**Finding the share of In replaced by Al at which ScIn3O6 (R3) reaches a wanted transverse speed of sound**

This search targets a transverse speed of sound of 4.452 km/s (within 0.100 km/s) for ScIn3O6 (R3), varying the share of In replaced by Al. All runs use PBEsol in VASP 6.6.1. Runs can be performed at 0, 33.3, 66.7 and 100 %, but not at any intermediate setting.

At 0 %, the first result is 3.210 km/s. Our first choice was an extreme setting, and its result was too low. All remaining candidates therefore lie on one side, and 33.3 % comes next, with a result of 3.643 km/s.

A linear estimate from the last two results points to about 96 %, so we run at 100 % and obtain 5.486 km/s. Fitting a straight line to the last two runs gives about 63 %. Running at 66.7 %, the nearest setting, yields 4.441 km/s. This matches the target of 4.452 km/s within the tolerance, so the search ends.